The aim of this part was to find the biaxial strain in the (111) plane at which the minimum direct gap of Mg4SiPbO8 (F-43m) reached 2.94 eV, within 0.02 eV. To answer this, calculations were run with mBJ in VASP. All crystals had first been relaxed with PBEsol, and these structures were then used for the calculations. For this question, the available settings were 0, +1, +2 and +3 %, and each run used one of these values.

A first run was made at 0 %. It gave 3.20 eV.
Since the first run had been at the end of the available settings and its value was too high, the remaining candidates all lay on one side. Running +1 % next gave 3.07 eV.
From a straight line through the two most recent runs, the target lay at about +2.0 %. The next run was made at +2 %, the nearest available setting, and gave 2.93 eV.
This was within the tolerance of the target, so the search ended.

The following table summarises the runs described above in the order in which they were performed.

\begin{tabular}{lr}
\hline
strain (\%) & minimum direct gap (eV) \\
\hline
0 & 3.20 \\
1 & 3.07 \\
2 & 2.93 \\
\hline
\end{tabular}